Which of 12 crystals that contain palladium has a Fermi velocity of 2.4 ×10⁵ m/s, within 0.2 ×10⁵ m/s? To find out, I calculated the Fermi velocity for one candidate at a time. I used LDA in GPAW. The crystal structures had been relaxed with PBE before these calculations. The mean atomic mass is already known for every candidate. It is listed in the table below.

```
candidate  structure  mean atomic mass (u)
AgAu2Pd        P-6m2                 152.1
PdBi2         I4/mmm                 174.8
Co3Pd           Cmmm                  70.8
PdTe       NiAs type                 117.0
PdPt           P-3m1                 150.8
CoNi2Pd       I4/mmm                  70.7
Zn2PdPt       P4/mmm                 108.1
MnCoPd          P3m1                  73.4
GaNiCuPd       F-43m                  74.6
AuPdSn2        P-3m1                 135.2
Zn2NiPd       P4/mmm                  74.0
FePd            R-3m                  81.1
```

We use a trend to guide the search. For crystals that contain palladium, earlier results link a higher mean atomic mass to a higher Fermi velocity in most cases.

1. The first crystal to be calculated is AuPdSn2. It gives 8.9 ×10⁵ m/s.
2. This result is too high. So the next candidate should have a lower mean atomic mass. I chose CoNi2Pd, with a mean atomic mass of 70.7 u. It gives 2.5 ×10⁵ m/s.

The target of 2.4 ×10⁵ m/s is met within the tolerance. The search over crystals took two runs.